## Looking through crystals with the half-Heusler structure for a given formation energy

The task is to find, among 10 crystals with the half-Heusler structure, one with a formation energy of -0.33 eV/atom (within 0.06 eV/atom). Candidates are calculated one by one using MACE-MPA-0 in MACE 0.3.16.

For reference, the table below gives the volume per atom of the candidates, taken from earlier calculations.

| candidate | volume per atom (Å³) |
|---|---|
| CePdSn | 25.87 |
| SrICl | 36.74 |
| NiReSb | 16.90 |
| ZrNiGe | 17.08 |
| VRuSi | 15.91 |
| TaPtSi | 17.62 |
| CoNiSi | 13.07 |
| ZnCuN | 11.33 |
| RbNaSe | 36.78 |
| ErAlAu | 23.81 |

Earlier results for crystals with the half-Heusler structure show that those with a larger volume per atom mostly have a lower formation energy. We use this to choose the next candidate.

We start with NiReSb and get 0.62 eV/atom.

That is above the target. A crystal with a larger volume per atom should help, so CePdSn (25.87 Å³) is next, giving -0.82 eV/atom.

By a linear estimate, the target needs a volume per atom of about 22.82 Å³. Among the remaining crystals, ErAlAu is closest at 23.81 Å³. Its result is -0.61 eV/atom.

The value falls short, so we pick TaPtSi, with a smaller volume per atom of 17.62 Å³. Its result is -0.38 eV/atom.

That matches -0.33 eV/atom within the tolerance, so this is our crystal.